Our goal here: a minimum optical phonon frequency of 39 cm⁻¹ for WSe2 (P6_3/mmc), within 1 cm⁻¹, by choosing the right pressure. All runs are done with LDA in SIESTA. The available settings are 0, 2, 4 and 6 GPa. Nothing in between can be computed.

At 0 GPa, our first calculation gives 26 cm⁻¹. The first run used the setting at one end of the range, and its result was too low. That leaves only the settings on one side, so the next run uses 2 GPa, which gives 33 cm⁻¹. A straight line through the last two runs reaches the target at about 3.7 GPa. The nearest setting available is 4 GPa, which gives 39 cm⁻¹. This is within the tolerance of the target, so the search stops here.

For reference, here are all of the runs in the order they were carried out.

```
pressure (GPa)	min. optical phonon at Γ (cm⁻¹)
0	26
2	33
4	39
```